Among 10 films that contain oxygen, I looked for one with an electron affinity of 3.766 eV (within 0.050 eV), calculating the candidates one after another with PBE in Quantum ESPRESSO.

Here are the values of band gap for the candidates, all from earlier calculations:

```
candidate        crystal structure    film  band gap (eV)
Ag2O(111)                    Pn-3m   8.3 Å           0.52
TaVO5(010)                  P2_1/m   7.5 Å           1.68
V2Mn2O7(110)                  C2/m  10.2 Å           0.79
AlInO3(11-20)                  R3m  11.5 Å           1.53
MoPbO4(001)                 I4_1/a  15.4 Å           2.78
SnO2(0001)                  P3_121  12.8 Å           1.44
ZrHfO4(100)                   P2_1  10.2 Å           3.52
Nb2O5(100)                    C2/m   6.5 Å           2.12
LaTaO4(010)                 Cmc2_1  15.0 Å           3.36
MgGaInO4(11-20)                R3m   5.1 Å           1.51
```

In earlier results for films that contain oxygen, those with a larger band gap have mostly had a smaller electron affinity, and this guides the choice here.

MoPbO4(001) was calculated first and gives an electron affinity of 4.438 eV. That is too high, so the next candidate should have a band gap that is larger: ZrHfO4(100), with 3.52 eV. It gives 3.720 eV. This crystal fits the requirement, so no further candidates need to be checked.